For HfO2 (P2_1/c), the biaxial strain in the (001) plane is sought at which the effective electron mass equals 1.390 mₑ, within 0.007 mₑ. Calculations with vdW-DF-cx, carried out in SIESTA, provide the answer. Before these calculations, the structures were relaxed with a different method, PBEsol. Calculations can be performed only at the following settings: 0, +1.5, +3 and +4.5 %.

The search begins at +3 %, where the value obtained is 1.367 mₑ. The result lies below the target. To establish which way to move, a second run is made at +1.5 %, yielding 1.317 mₑ. Since the result departed further from the target, the setting is moved the other way, to +4.5 %, which yields 1.394 mₑ. The target is reached at +4.5 %, with 1.394 mₑ. A total of three runs was needed.

The following table gives all runs in the order in which they were made.

```
strain (%),electron mass (mₑ)
3,1.367
1.5,1.317
4.5,1.394
```